Screening crystals that contain iodine for a wanted bulk modulus

Which of these 14 crystals that contain iodine has a bulk modulus of 11 GPa, to within 1 GPa? We work through them one at a time with PBE in VASP. From earlier calculations we already know the formation energy of every candidate. Here they are:

| candidate | formation energy (eV/atom) |
|---|---|
| CaCdAsI (Pmm2) | -0.766 |
| CsHgIBr2 (P4/mmm) | -1.003 |
| CsPbI2Cl (Pmmm) | -1.248 |
| CsNaI2 (P-3m1) | -1.467 |
| Hg3SI (Pm-3m) | 0.013 |
| Hf2Sn2PI (P4mm) | -0.278 |
| CsKI2 (P-3m1) | -1.602 |
| LiCuAgTeS3I (P1) | -0.340 |
| Tl3I2Br (P-6m2) | -0.813 |
| CuAgHgI4 (P222) | -0.371 |
| RbPbI3 (cubic perovskite) | -1.064 |
| Cs2SnI6 (Fm-3m) | -1.051 |
| Cs2GePbI6 (P4/mmm) | -1.021 |
| KTlI2 (P-3m1) | -1.166 |

To pick candidates we lean on earlier results for crystals that contain iodine: those with a higher formation energy mostly have a higher bulk modulus.

1. First up is Cs2GePbI6, with a result of 16 GPa.
2. Above target, so we go to KTlI2, whose formation energy is lower at -1.166 eV/atom. Result: 12 GPa.

That is within the tolerance, so this is the crystal we were looking for.